This search looks among 11 crystals of space group P1 for a minimum direct gap of 1.4 eV within 0.1 eV. Each candidate is calculated in turn with PBE in VASP. The crystal structures used here had been relaxed beforehand with PBEsol.

The table gives the known mean atomic mass of every candidate.

| candidate | mean atomic mass (u) |
|---|---|
| Ti2SiGeN4O2 | 28.45 |
| HfSiCO6 | 34.95 |
| SiGe2SnO8 | 35.00 |
| GeSeS | 61.22 |
| Si2GeN4 | 26.40 |
| SiGeSn2O8 | 38.84 |
| SiSeS | 46.37 |
| ZrHf2Sn3N8 | 65.46 |
| ZrHf2Si3N8 | 46.04 |
| Mg4Si2GeSnN8 | 28.55 |
| ZrHf2Ge3N8 | 55.58 |

For crystals of space group P1, earlier results indicate that minimum direct gap mostly falls where mean atomic mass is higher. The search uses this to pick candidates. The search begins with ZrHf2Ge3N8, which gives 2.4 eV. Since the result is above the target, ZrHf2Sn3N8 is chosen next for its higher mean atomic mass of 65.46 u. Its result is 1.2 eV. From the last two results, a straight line points to a mean atomic mass of about 63.81 u. Closest to that is GeSeS, with 61.22 u, which gives 1.9 eV. After three runs, the search has not found the wanted crystal. The results so far, together with the rule that guided the search, place its mean atomic mass between 61.22 u and 65.46 u, yet none of the untried candidates falls in that range. The closest result came from ZrHf2Sn3N8, with 1.2 eV.